Which of 9 crystals with the fluorite structure has a bulk modulus of 65.12 GPa, to within 3.00 GPa? Calculations with PET-OMAD-S in UPET, one candidate at a time, answer this. The mean nearest-neighbour distance of each candidate is already known from earlier calculations and is listed below.

| candidate | mean nearest-neighbour distance (Å) |
|---|---|
| PtSi2 | 2.491 |
| VH2 | 1.802 |
| TiAl2 | 2.663 |
| NiGe2 | 2.454 |
| AuSn2 | 2.892 |
| PdGe2 | 2.588 |
| PtGe2 | 2.597 |
| BaH2 | 2.701 |
| HgF2 | 2.396 |

In earlier work on crystals with the fluorite structure, the bulk modulus has generally been lower where the mean nearest-neighbour distance is larger, so we pick candidates with that in mind. The first candidate is PtGe2, and its bulk modulus comes out as 125.72 GPa. This is above the target, so we move to a crystal with a larger mean nearest-neighbour distance, namely AuSn2 (2.892 Å), which gives 64.91 GPa. The result meets the target of 65.12 GPa, so this is the crystal we wanted.